Finding the share of Na replaced by K that gives Na2Se (antifluorite) its target entropy at 298 K

This memo tracks a search: for Na2Se (antifluorite), what share of Na replaced by K brings the entropy at 298 K to 37.62 J/(K·mol of atoms) within 0.30 J/(K·mol of atoms)? Each run uses PBEsol in VASP 6.6.1. The choice is restricted to the settings we can actually run, which are 0, 12.5, 50, 87.5 and 100 %.

Starting point: 87.5 %, which gives 43.93 J/(K·mol of atoms). Too high so far. One run is not enough to know which way to go, so a second one at 50 % follows, giving 42.08 J/(K·mol of atoms).

We are heading the right way, just not far enough yet. At 12.5 % the result is 38.42 J/(K·mol of atoms). A straight line through the last two runs reaches the target at about 4 %. The nearest available setting is 0 %, which gives 36.99 J/(K·mol of atoms). Neither 0 % nor 12.5 % gets within the tolerance, although the target of 37.62 J/(K·mol of atoms) lies between their results. The closer of the two is 0 % (36.99 J/(K·mol of atoms)). Drawing a straight line between them, the target would be reached at roughly 6 %.